The density of BeSiP2 (R3m) should come to 3.93 g/cm³, within 0.08 g/cm³. Runs with SevenNet-l3i5 in SevenNet 0.13.0 search for the share of P replaced by As that gives it. Runs are possible only at 0, 25, 75 and 100 %.

Starting at 25 % gives 2.89 g/cm³. This is below the target. With a single run the direction is unclear, so 100 % is tried next: 3.98 g/cm³. The target, 3.93 g/cm³, is reached within tolerance, so the search ends here after two runs.